Among 8 crystals that contain fluorine, one with a band gap of 0.846 eV (tolerance 0.050 eV) is sought. The band gap is calculated candidate by candidate using PBE+D2 in Quantum ESPRESSO. These calculations start from structures that had already been relaxed with PBE+D3(BJ). Each candidate's mean atomic mass is available beforehand and is given in the table.

```
candidate         mean atomic mass (u)
MoGeAs2F4 (Amm2)                    49
AlCuCl2F2 (P4mm)                    33
InCuCl2F2 (P4mm)                    48
MoGeN2F4 (Amm2)                     34
GaCuCl2F2 (P4mm)                    40
CuHClF (R3m)                        30
VAsF (P3m1)                         48
CuAgF4 (P2_1/c)                     41
```

The choice is guided by earlier results for crystals that contain fluorine: in these, the band gap is mostly smaller where the mean atomic mass is higher. Starting with GaCuCl2F2, the result is 0.000 eV. Too low, so AlCuCl2F2 is chosen next for its lower mean atomic mass of 33 u. Its result is 0.840 eV. This is the crystal that matches 0.846 eV, so the search finishes here.